Search over biaxial strain in the (001) plane for a target in-plane stress of BaSn2PbO6 (P4/mmm)

It is to be determined at which biaxial strain in the (001) plane the in-plane stress of BaSn2PbO6 (P4/mmm) is −4.9 GPa, with a tolerance of 0.5 GPa. SevenNet-0 calculations in SevenNet 0.13.0 are used for this. The runs are limited to -1.6, -0.8, +0.8 and +1.6 %, and no other settings can be calculated.

A first run was made at +1.6 %, giving 4.3 GPa. The value obtained so far is too high. Since more stretching needs more tensile stress, the next run is made with +0.8 %, which gives 2.3 GPa. A linear estimate from the last two runs places the target near −2.08 %. The closest available setting is −1.6 %, where −5.0 GPa was obtained. As the target is reached within the tolerance, the search is stopped. Three runs were made in all.